Calculations with RPA@r2SCAN in VASP 6.6.1, one candidate at a time, are used to find which of 9 crystals that contain carbon has a formation energy of 0.702 eV/atom, within 0.100 eV/atom. Before these calculations, the structures were relaxed with a different method, r2SCAN+rVV10. We already know the mean atomic mass of all candidates:

```
candidate         mean atomic mass (u)
CO2 (rutile)                     14.67
SnC (P6_3/mmc)                   65.36
SiC (P6_3/mmc)                   20.05
CO2 (fluorite)                   14.67
CO2 (Pbcn)                       14.67
CO2 (P4_2/mnm)                   14.67
CO2 (Pa-3)                       14.67
CO2 (Cmce)                       14.67
Se2C (CdI2 type)                 56.65
```

For crystals that contain carbon, earlier results suggest that the formation energy tends to be higher when the mean atomic mass is higher. We let this guide the search.

1. For the first candidate, CO2 (Cmce), we obtain a formation energy of -1.370 eV/atom.
2. Too low. We therefore choose Se2C (CdI2 type), whose mean atomic mass is higher (56.65 u), and find 1.460 eV/atom.
3. Too high. We therefore choose SiC, whose mean atomic mass is lower (20.05 u), and find 0.235 eV/atom.

At this point the search stops without a match. From the results so far and the rule that guided the search, the crystal we want should have a mean atomic mass between 20.05 u and 56.65 u, yet none of the untried candidates falls in that range. The closest result came from SiC, with 0.235 eV/atom.